Li2TaNbO6 (R3): adjusting the biaxial strain in the (0001) plane to reach a given band gap

We want to know the biaxial strain in the (0001) plane for which the band gap of Li2TaNbO6 (R3) comes to 3.937 eV within 0.010 eV. Calculations with PBE, carried out in the unnamed plane-wave code, will tell us. You are limited to the settings 0, +1.5, +3 and +4.5 %, and no runs can be made at values in between.

The first calculation, at 0 %, yields 4.136 eV.

Since the first run already sat at an end of the range and came out too high, the search can only move the other way. +3 % gives 4.037 eV.

The direction was right, the distance too small. Going on to +4.5 %, we get 3.937 eV.

This lies within the tolerance of the target, so the search ends here.